The search runs over 9 films that contain sulfur. The target ionisation energy is 5.8 eV, within 0.1 eV. One candidate at a time gets an r2SCAN calculation in the unnamed code.

First, the known values. Earlier calculations give each candidate's band gap, as listed here.

| candidate | crystal structure | film | band gap (eV) |
|---|---|---|---|
| Zn4TeSe2S(100) | I-42m | 11.4 Å | 1.05 |
| In4CdSb4S(11-20) | R3m | 6.8 Å | 0.69 |
| Mg2ZnSe2S(100) | Cmc2_1 | 12.3 Å | 3.25 |
| Ag2SO3(001) | P2_1/c | 4.7 Å | 2.75 |
| LiCuS(11-20) | P6_3/mmc | 3.9 Å | 2.72 |
| Sn3TeSe3S2(110) | – | 8 Å, Te at the surface | 0.64 |
| Zn2CdHg3Se3S3(10-10) | P31m | 6.2 Å | 2.07 |
| MgZn4S5(11-20) | R3m | 3.9 Å | 3.56 |
| CsAg3S2(100) | C2/m | 7.3 Å | 1.27 |

Earlier results for films that contain sulfur show a trend. Those with a larger band gap mostly have a higher ionisation energy. We use this to guide the choice. First up is LiCuS(11-20), which gives 4.2 eV. Too low. We move to MgZn4S5(11-20), whose band gap is larger at 3.56 eV. That gives 6.5 eV. A linear estimate from the last two points says the band gap should be about 3.30 eV. The closest remaining candidate is Mg2ZnSe2S(100), with 3.25 eV. Its result is 6.3 eV. The last two results define a straight line. That line reaches the target near a band gap of 2.48 eV. So we take Ag2SO3(001), at 2.75 eV, and get 6.1 eV. Look at the window first. By our rule and the results, the band gap we want sits between 2.72 eV and 2.75 eV. Now look at what is left to try. Nothing untried lands between those two values. The nearest result came from Ag2SO3(001), with 6.1 eV.